It was to be determined at which strain along [001] under uniaxial stress the uniaxial stress of W4Se3S5 (Cm) comes to 2.19 GPa within 0.20 GPa. Calculations were performed with UPET 0.3.1 at the PET-MAD-S 1.6+D3(BJ) level. Runs are available at -1, -0.5, +0.5 and +1 % only.

Initially, +0.5 % was used, and 1.01 GPa was obtained. A value that is too low has been obtained up to this point. Since more stretching needs more tensile stress, the setting +1 % is selected next, and the result is 2.07 GPa. This lies within the tolerance, and the search is ended.